The strain along [010] under uniaxial stress at which the density of WMoN2 (C2/m) reaches 12.675 g/cm³, within 0.006 g/cm³, is sought by calculations with PET-MAD-S 1.6 in UPET. Calculations can be carried out at 0, +0.8, +1.6 and +2.4 % and at no other settings.

The initial calculation is performed at +0.8 % and yields 12.751 g/cm³. The value obtained so far is too high. Since stretching a crystal usually lowers its density, +2.4 % was run next, and 12.672 g/cm³ was obtained.

This is within the tolerance, and the search ends after two runs. Exactly 12.675 g/cm³ is estimated, by interpolation, to be reached at about +2.339 %.